We look for the biaxial strain in the (0001) plane at which Co2Ni4Pd (R-3m) has a volume per atom of 11.68 Å³. A deviation of up to 0.03 Å³ is accepted. The calculations use PBE in VASP 6.6.1. The only settings that can be computed are -1.2, 0, +1.2 and +2.4 %.

At -1.2 %, the first run gives 11.47 Å³.

At this point the value is too low. The relevant fact is that stretching a crystal usually gives it more volume. This points to 0 % as the next setting. The run gives 11.66 Å³. This value, 11.66 Å³ at 0 %, lies within the tolerance. The search ends here after two runs.